# Selecting from crystals that contain zinc by band gap

Sought here is a crystal among 11 crystals that contain zinc with a band gap of 0.799 eV, within 0.090 eV. Values come from AM05 in Quantum ESPRESSO, one candidate at a time. Before the calculations, each structure was relaxed with PBE. Listed below: the known mean atomic mass of all candidates.

```
candidate   structure  mean atomic mass (u)
MgZn2CdS4        P3m1                 49.46
Ca2ZnCdSe4     P4/mmm                 71.73
Zn5Te3Se2       I-4m2                 86.76
Zn2SeS          P-4m2                 60.45
Mg3ZnO4            Cm                 25.29
Mg3ZnSe4           Cm                 56.77
HfZn4SnO8        P2/m                 49.05
ZnRh2O4        spinel                 47.89
CaZnCd2O4          Pm                 49.28
V2Zn2O7          C2/m                 31.33
ZnAu        CsCl type                131.18
```

Among crystals that contain zinc, earlier results show that a higher mean atomic mass mostly goes with a smaller band gap, and the choice follows this.

1. A first calculation, for Zn2SeS, returns 1.425 eV.
2. With the value too high, Zn5Te3Se2 is tried next for its higher mean atomic mass of 86.76 u. Result: 0.855 eV.

With a result matching 0.799 eV, this crystal is the one looked for. It took two runs.